Among 12 crystals of space group P3m1 that contain sulfur, one with a band gap of 1.036 eV, within 0.070 eV, is sought. Candidates are calculated one at a time with LDA in GPAW. The crystal structures come from an earlier relaxation with PBE.

The mean atomic mass of each candidate is already known:

| candidate | mean atomic mass (u) |
|---|---|
| Mg5Zn3SeS7 | 39 |
| Hg2SeS | 128 |
| Zn3Se2S | 64 |
| MgCdSeS | 62 |
| Zn4Hg4Te3SeS4 | 103 |
| Zn3Hg5SeS7 | 94 |
| Be3HgS4 | 44 |
| Mg3HgS4 | 50 |
| Mg2SeS | 40 |
| Tl9SbAs2S9 | 114 |
| MgCd5Se3S3 | 77 |
| ZnHg2SeS2 | 102 |

The choice is guided by earlier results for crystals of space group P3m1 that contain sulfur: where the mean atomic mass is higher, values of band gap are mostly lower.

1. The search starts with MgCdSeS: 1.119 eV.
2. The value is too high, so MgCd5Se3S3 is tried next for its higher mean atomic mass of 77 u. It gives 0.564 eV.
3. A straight line through the last two results puts the target at a mean atomic mass of about 64 u. Of the crystals left, Zn3Se2S comes nearest (64 u), and it gives 1.047 eV.

Being close enough to 1.036 eV, this crystal ends the search.